Problem: which of 12 films with (110) faces has an ionisation energy of 5.20 eV within 0.07 eV? The ionisation energy is calculated one candidate at a time with PBE+D3 in GPAW. Crystal structures were relaxed beforehand with PBEsol.

Known band gap of the candidates (earlier calculations):

| candidate | crystal structure | film | band gap (eV) |
|---|---|---|---|
| InCuSe2(110) | I-42d | 8.2 Å | 0.68 |
| Cd2SeS(110) | P4/mmm | 5.5 Å | 0.78 |
| LiCl(110) | rock salt | 12.6 Å | 5.21 |
| ZnSe(110) | – | 12 Å, Se at the surface | 1.83 |
| AlAs(110) | zinc blende | 14.1 Å | 0.81 |
| ZnSnSbP(110) | – | 9 Å, P at the surface | 0.33 |
| CdTe(110) | zinc blende | 11.5 Å | 1.36 |
| Zn3TeSe2(110) | – | 12 Å, Te at the surface | 1.50 |
| Si2N2O(110) | Cmc2_1 | 9.4 Å | 3.67 |
| InAs(110) | zinc blende | 6.4 Å | 0.40 |
| ZnCl2(110) | I-42d | 5.8 Å | 4.36 |
| MgSiAs2(110) | I-42d | 12.6 Å | 0.97 |

For films with (110) faces, earlier results indicate that the ionisation energy is mostly higher where the band gap is larger. The search uses this as a guide.

1. Calculation begins with InCuSe2(110), which gives 4.99 eV.
2. Too low. Next: CdTe(110), with a larger band gap (1.36 eV). Result: 5.22 eV.

This crystal is the one sought, and the search ends after two runs.